**Finding the biaxial strain in the (0001) plane at which Ag5Au4Sn3 (P3m1) reaches a target density**

Target: a density of 12.839 g/cm³ ± 0.030 g/cm³ for Ag5Au4Sn3 (P3m1). Runs with PBEsol in VASP vary the biaxial strain in the (0001) plane until the target is met. Runs are possible only at -2.4, -1.2, 0, +1.2 and +2.4 %.

Starting at 0 %, the calculation returns 12.568 g/cm³. The current result is too low. It is known that stretching a crystal usually lowers its density. This points to -1.2 %, which gives 12.716 g/cm³. The linear estimate from the last two runs is about -2.2 %. We run at -2.4 %, the closest available setting, and get 12.831 g/cm³. The result is close enough to the target of 12.839 g/cm³. The search stops here.